Finding the strain along [0001] under uniaxial stress that gives ScCuS2 (P3m1) a chosen mean nearest-neighbour distance

For ScCuS2 (P3m1), we search for the strain along [0001] under uniaxial stress that brings the mean nearest-neighbour distance to 2.3224 Å, accepting any result within 0.0009 Å. All runs use PBEsol in VASP. Runs are available at -0.8, 0, +0.8 and +1.6 % and at no other settings.

At 0 %, the starting point, the calculation yields 2.3241 Å. The value obtained so far is too high. Since stretching a crystal usually moves its atoms apart, the next run uses −0.8 %, which gives 2.3197 Å. We therefore have to stop without a setting that meets the target. The results for −0.8 % and 0 % bracket the target of 2.3224 Å, but both miss the tolerance. 0 % comes closest, giving 2.3241 Å. A straight line between the two results crosses the target at about −0.31 %.